### Effect of pressure on the density of NiPdSiGe (Pm)

At which pressure does the density of NiPdSiGe (Pm) reach 7.99 g/cm³, within 0.02 g/cm³? Calculations with r2SCAN in VASP 6.6.1 answer this question. Runs are restricted to 0, 3, 6 and 9 GPa, and no intermediate settings can be computed.

The search begins at 9 GPa, which gives 8.26 g/cm³. Because pressure raises the density, a value that is too high calls for a move toward 3 GPa. The run there gives 8.00 g/cm³. Since the result falls within the tolerance of the target, the search ends.